Using the unnamed code with HSE06, candidates from 15 crystals of four elements are calculated one by one until the effective electron mass matches 0.37 mₑ within 0.03 mₑ. The table below lists the band gap of every candidate, taken from earlier calculations.

\begin{tabular}{lr}
\hline
candidate & band gap (eV) \\
\hline
LiLuRhSb (F-43m) & 0.91 \\
BaCaTi2O6 (Pmm2) & 3.77 \\
K2TaNbO6 (R3m) & 3.72 \\
Zn2Sn2Sb3P (C2) & 0.58 \\
Y2ScAlO6 (C2/m) & 5.89 \\
Li6Si2SnF18 (P3) & 8.67 \\
Li6SiSn2F18 (P3) & 8.21 \\
LiScRhSb (F-43m) & 1.18 \\
AlIn2AsP2 (Cm) & 1.71 \\
Zn2Sn2SbP3 (C2) & 1.06 \\
AlInAsP (P3m1) & 1.60 \\
Ga6SbAsP4 (C222) & 1.52 \\
ScAlGa2O6 (C2/m) & 3.61 \\
Si3GeSn2N8 (Cc) & 3.50 \\
Lu2ScAlO6 (C2/m) & 5.56 \\
\hline
\end{tabular}

The choice is guided by earlier results for crystals of four elements, where a larger effective electron mass is mostly found together with a larger band gap.

First, LiLuRhSb is calculated, giving 0.29 mₑ.

That is too low, so the next candidate should have a larger band gap: Ga6SbAsP4, with 1.52 eV. It gives 0.14 mₑ.

For Ga6SbAsP4, the value moved the wrong way. The band gap alone does not decide the outcome, so we keep going. Since the result is too low, we pick a crystal with a larger band gap, namely Si3GeSn2N8 (3.50 eV), and get 0.39 mₑ.

The search among the candidates therefore ends with this crystal, whose result lies within the tolerance.